Our target is a lattice parameter a of 8.9347 Å for SrLa2SnO6 (P2_1/c), with a tolerance of 0.0200 Å. The setting we vary is the pressure, and each run uses PBEsol in GPAW 26.7.0. Calculations are available only at the following settings: 0, 1.5, 3 and 6 GPa.

We start at 1.5 GPa and obtain 9.0429 Å. The current value is too high. Since pressure usually shortens the lattice parameters, the next setting has to lie on the side that corrects this, which is 3 GPa. It gives 8.9480 Å. Since this is close enough to 8.9347 Å, within the tolerance, no further runs are needed. The search took two runs in total.